What we set out to find was the biaxial strain in the (110) plane that brought the density of AlBN2 (P-4m2) to 3.429 g/cm³ within 0.008 g/cm³, using r2SCAN calculations in VASP. Only the settings -2, -1, 0, +1 and +2 % are admissible for the calculations.

At 0 %, the starting point, the calculation gave 3.385 g/cm³. Since stretching a crystal usually lowers its density, and our value was too low, we went to −2 % next. It came out at 3.465 g/cm³. A straight line through the last two runs reached the target at about −1.1 %. The nearest setting available was −1 %, and it gave 3.424 g/cm³. So we had hit the target within the tolerance and stopped.